### A crystal with a target longitudinal speed of sound from a set of crystals of space group Cm that contain selenium

We screen 13 crystals of space group Cm that contain selenium for a longitudinal speed of sound of 3.332 km/s, within 0.060 km/s, calculating one candidate after another with PET-OMAD-S in UPET. Earlier calculations give the mean nearest-neighbour distance of each candidate, listed below.

```json
[
  {"candidate": "Li2HgSnSe3S", "mean nearest-neighbour distance (Å)": 2.46},
  {"candidate": "Cd8Te6SeS", "mean nearest-neighbour distance (Å)": 2.69},
  {"candidate": "GeSn2Te3Se", "mean nearest-neighbour distance (Å)": 2.82},
  {"candidate": "ZnCd3Se4", "mean nearest-neighbour distance (Å)": 2.54},
  {"candidate": "In3SbTe5Se", "mean nearest-neighbour distance (Å)": 2.86},
  {"candidate": "MgZnSe2", "mean nearest-neighbour distance (Å)": 2.47},
  {"candidate": "ZnHg3Te2SeS", "mean nearest-neighbour distance (Å)": 2.56},
  {"candidate": "Zn6Se5S", "mean nearest-neighbour distance (Å)": 2.39},
  {"candidate": "Zn2Cd2TeSe3", "mean nearest-neighbour distance (Å)": 2.53},
  {"candidate": "Zn5CdTeSe3S2", "mean nearest-neighbour distance (Å)": 2.41},
  {"candidate": "ZnCd4Se5", "mean nearest-neighbour distance (Å)": 2.56},
  {"candidate": "Cd4Te3Se", "mean nearest-neighbour distance (Å)": 2.73},
  {"candidate": "Mg5TeSe2S2", "mean nearest-neighbour distance (Å)": 2.60}
]
```

The choice is guided by earlier results for crystals of space group Cm that contain selenium: where the mean nearest-neighbour distance is larger, the longitudinal speed of sound is mostly lower.

GeSn2Te3Se comes first and gives 3.076 km/s.

This is too low, so a crystal with a smaller mean nearest-neighbour distance is next: Cd4Te3Se, at 2.73 Å. It gives 3.214 km/s.

A straight line through the last two points meets the target at a mean nearest-neighbour distance of about 2.65 Å, so Cd8Te6SeS (2.69 Å) is next. It gives 3.258 km/s.

A linear estimate from the last two results gives a mean nearest-neighbour distance of about 2.62 Å. The closest remaining candidate, Mg5TeSe2S2 at 2.60 Å, yields 5.542 km/s.

The search closes without a hit. Its rule and the data so far call for a mean nearest-neighbour distance in the range 2.60 Å to 2.69 Å to reach 3.332 km/s. No untried candidate lies in that range. The best result, from four runs, was 3.258 km/s for Cd8Te6SeS.